For HfTi2TaO8 (Pmmm), we search for the biaxial strain in the (001) plane that gives an in-plane stress of 4.3 GPa within 0.5 GPa, using CHGNet 0.3.0 in the chgnet package. Runs exist only at the following settings: -1, -0.5, +0.5 and +1 %.

The search begins at -1 %, which gives -4.8 GPa. Because the value is too low and more stretching needs more tensile stress, the search chooses +0.5 % next. That run returns 2.2 GPa. Drawing a straight line through the last two results, we expect the target at about +0.95 %. The run at +1 %, the nearest option, yields 4.3 GPa. This lies within the tolerance, so the search stops.